Task: among 11 crystals of two elements, find one with a density of 2.543 g/cm³, within 0.500 g/cm³. Method: PBE. Program: VASP. One candidate per run. Known mean atomic mass of the candidates:

```
candidate    structure  mean atomic mass (u)
TiBr3         P6_3/mcm                    72
Be3F2           P6/mmm                    13
Ba4Y             Im-3m                   128
SiS3              R-3c                    31
Ag2Sb             Pnnm                   112
Cd4Se           P6/mmm                   106
Au2Mo           I4/mmm                   163
Ti4B            P6/mmm                    40
Ca2Ta      cubic Laves                    87
Os3Cl       Cu3Au type                   152
RbCu           WC type                    75
```

Among crystals of two elements, a higher mean atomic mass mostly goes with a higher density, according to earlier results. We use this to choose the next candidate. Start with Ag2Sb. The run gives 7.087 g/cm³. Too high. So the next candidate has a lower mean atomic mass. This is TiBr3, at 72 u. Result: 3.764 g/cm³. A linear estimate places the target near a mean atomic mass of 57 u. The next candidate is Ti4B (40 u), the closest of those remaining, with a result of 4.001 g/cm³. This step went away from the target, although the rule of thumb said otherwise. So the mean atomic mass does not explain everything. Ti4B is set aside, and the search continues. Since the last result exceeded the target, SiS3 was tried next, as its mean atomic mass of 31 u was lower. It gave 2.975 g/cm³. This crystal meets the target. The search is complete.